# Finding a target Debye temperature among crystals of space group R-3m

The goal is to find, among 11 crystals of space group R-3m, one with a Debye temperature of 151.8 K ± 20.0 K. Each candidate is calculated with WC in SIESTA.

Earlier calculations give the following values of mean nearest-neighbour distance for the candidates.

```json
[
  {"candidate": "Pb2SO", "mean nearest-neighbour distance (Å)": 2.7107},
  {"candidate": "Tl2BrCl", "mean nearest-neighbour distance (Å)": 3.2014},
  {"candidate": "KYS2", "mean nearest-neighbour distance (Å)": 2.8455},
  {"candidate": "MgGeN2", "mean nearest-neighbour distance (Å)": 2.1019},
  {"candidate": "LiPd", "mean nearest-neighbour distance (Å)": 2.6139},
  {"candidate": "ZnPbS2", "mean nearest-neighbour distance (Å)": 2.6579},
  {"candidate": "Na4HgSb2", "mean nearest-neighbour distance (Å)": 2.9618},
  {"candidate": "MgPbN2", "mean nearest-neighbour distance (Å)": 2.3245},
  {"candidate": "NiO", "mean nearest-neighbour distance (Å)": 2.0669},
  {"candidate": "In2BrCl", "mean nearest-neighbour distance (Å)": 3.1679},
  {"candidate": "MgSnN2", "mean nearest-neighbour distance (Å)": 2.2500}
]
```

In earlier results for crystals of space group R-3m, the Debye temperature is mostly lower where the mean nearest-neighbour distance is larger. The search relies on this within these crystals.

We start with Pb2SO. Its Debye temperature comes out as 235.0 K. Since the value is too high, we choose KYS2, whose mean nearest-neighbour distance is larger at 2.8455 Å. The result is 348.8 K. This runs against the rule of thumb. The result for KYS2 lies further from the target, so the mean nearest-neighbour distance does not tell the whole story. Since the value is too high, we choose Tl2BrCl, whose mean nearest-neighbour distance is larger at 3.2014 Å. The result is 116.2 K. A straight line through the last two results puts the target at a mean nearest-neighbour distance of about 3.1469 Å. Of the remaining candidates, In2BrCl comes nearest (3.1679 Å) and gives 122.3 K. The value falls short. Na4HgSb2, with a smaller mean nearest-neighbour distance of 2.9618 Å, is tried next and gives 156.7 K. With this result, the sought crystal is found and the search is complete.